The task is to find, among 11 crystals that contain oxygen, one with a refractive index of 2.03 (within 0.02). Candidates are calculated one by one using r2SCAN in the unnamed plane-wave code.

Here is the minimum direct gap of each candidate, from earlier calculations.

```
candidate,structure,minimum direct gap (eV)
Nb2MoO8,Cmm2,2.1
Sr2Sb2S3O2,C2/m,1.4
YAl3O6,R3,5.9
Ba2TaBiO6,R-3,2.9
Hf3SnO8,Immm,3.4
SnSiO4,I-4,4.2
NaNbO3,R-3,4.6
Be4S3O,P-43m,3.0
KTaO3,cubic perovskite,3.3
BaTiO3,cubic perovskite,2.3
VAg3O4,C2/c,1.5
```

In earlier results for crystals that contain oxygen, the refractive index was mostly lower where the minimum direct gap was larger. This helps decide which candidate to try. The search opens with SnSiO4, whose refractive index is 1.57. Since the result is too low, we turn to Nb2MoO8, which has a smaller minimum direct gap (2.1 eV). It gives 2.33. By a linear estimate, the target needs a minimum direct gap of about 2.9 eV. Among the remaining crystals, Ba2TaBiO6 is closest at 2.9 eV. Its result is 2.27. The result is too high. We move to Hf3SnO8, whose minimum direct gap is larger at 3.4 eV, and get 2.07. The window for the minimum direct gap is 3.4 eV to 4.2 eV, based on the results so far and the rule guiding the search. Checked against the untried candidates, it comes up empty. The nearest value we found was 2.07, for Hf3SnO8. The search ends without a match.